This search goes through 12 crystals with the cubic perovskite structure to find a shear modulus of 115.8 GPa within 2.0 GPa. The calculations use r2SCAN in the unnamed code, one candidate at a time.

We list the formation energy of the candidates in the table below. The values are taken from earlier calculations.

| candidate | formation energy (eV/atom) |
|---|---|
| CaRuO3 | -1.929 |
| AlRuO3 | -1.418 |
| NaNbO3 | -2.709 |
| SnPbO3 | -1.546 |
| LaAlO3 | -3.617 |
| SrTiO3 | -3.459 |
| BaNbO3 | -3.116 |
| YAlO3 | -3.526 |
| CaTiO3 | -3.385 |
| RbGeI3 | -0.982 |
| TiGeO3 | -2.100 |
| PbTiO3 | -2.520 |

Earlier results are available for crystals with the cubic perovskite structure. They show that the shear modulus mostly falls as the formation energy rises, so a higher formation energy points to a lower shear modulus. This guides the selection. Candidate 1 is CaRuO3. Its shear modulus is 87.1 GPa. Since the value is too low, NaNbO3 is taken next for its lower formation energy of -2.709 eV/atom. The result is 112.2 GPa. From a straight line through the last two results, the target lies at a formation energy of about -2.821 eV/atom. The next candidate is BaNbO3, with -3.116 eV/atom. Its result is 96.9 GPa. BaNbO3 does not follow the rule of thumb, as its result moved away from the target. Other factors besides the formation energy play a role. Since the value is too low, LaAlO3 is taken next for its lower formation energy of -3.617 eV/atom. The result is 143.9 GPa. Drawing a straight line through the last two results gives a formation energy near -3.317 eV/atom. CaTiO3, with a formation energy of -3.385 eV/atom, is the nearest candidate left and yields 116.4 GPa. This value is within the tolerance. The search ends with this crystal, after five runs.